The aim here is to find the pressure at which the volume per atom of HfTi2NiSi4 (Pm) reaches 12.94 Å³, within 0.09 Å³. Calculations with PBEsol in Quantum ESPRESSO 7.5 provide the answer. Runs are available at 0, 5, 10, 15 and 20 GPa and at no other settings.

At 0 GPa, the opening run comes out at 14.79 Å³. It is known that pressure lowers the volume per atom. Since the value found so far is too high, the search shifts accordingly to 5 GPa, where the result is 14.22 Å³. On a linear estimate, the target lies at about 16.2 GPa. The nearest setting that can be used is 15 GPa, and it gives 13.34 Å³. Fitting a straight line to the last two points puts the target near 19.5 GPa. At 20 GPa, the nearest setting available, the result is 12.99 Å³. With that, the target of 12.94 Å³ is met within the tolerance, and four runs turned out to be enough.